For FeRhGe (P-62m), the share of Ge replaced by Si is varied until the formation energy reaches -0.2978 eV/atom within 0.0100 eV/atom. All runs use PBEsol in GPAW 26.7.0. Calculations can be performed at 0, 33.3, 66.7 and 100 % only.

A first calculation at 0 % gives -0.2207 eV/atom. With the first run at an end of the range and its value too high, only one direction is left to explore. The workflow continues with 66.7 %: -0.4002 eV/atom. From the last two runs, a linear estimate places the target at about 29 %. At 33.3 %, the nearest setting available, the result is -0.2985 eV/atom. The target of -0.2978 eV/atom is met within the tolerance after three runs.

The table below lists all runs described above, in the order in which they were made.

```
share replaced (%)  formation energy (eV/atom)
0                                      -0.2207
66.7                                   -0.4002
33.3                                   -0.2985
```